**A crystal with a chosen elastic constant C11 among crystals of three elements**

Among 12 crystals of three elements, we look for one with an elastic constant C11 of 143.6 GPa, within 5.0 GPa. Each candidate is calculated in turn with r2SCAN+D3(BJ) in GPAW. The table lists the volume per atom of every candidate, taken from earlier calculations.

| candidate | structure | volume per atom (Å³) |
|---|---|---|
| HfPtS4 | P3m1 | 20.90 |
| SiBiTe3 | P-31m | 33.49 |
| ZnHgSe2 | P6_3mc | 25.51 |
| GeBiTe3 | P-31m | 33.92 |
| AlBP2 | R3m | 15.87 |
| In2TeSe | P3m1 | 32.35 |
| LiZnAs | half-Heusler | 16.78 |
| Cd2AgAu | Heusler | 18.32 |
| Zn2AgAu | Heusler | 15.29 |
| HfSeS | P3m1 | 23.62 |
| AlGa2P3 | I-4m2 | 20.32 |
| NaSnP | P6_3mc | 24.89 |

Earlier results for crystals of three elements show that those with a larger volume per atom mostly have a lower elastic constant C11. This guides the choice among the candidates.

First comes AlBP2, whose elastic constant C11 is 207.6 GPa. Too high. The next candidate should have a larger volume per atom, so we take NaSnP (24.89 Å³). Its result is 91.7 GPa. The last two results, joined by a straight line, reach the target at a volume per atom of about 20.85 Å³. Next comes HfPtS4, the closest left at 20.90 Å³, which gives 170.2 GPa. A straight line through the last two results puts the target at a volume per atom of about 22.25 Å³. Of the remaining candidates, HfSeS comes nearest, with 23.62 Å³, and it gives 139.3 GPa. The search stops here, since this crystal meets the requirement. It took four runs.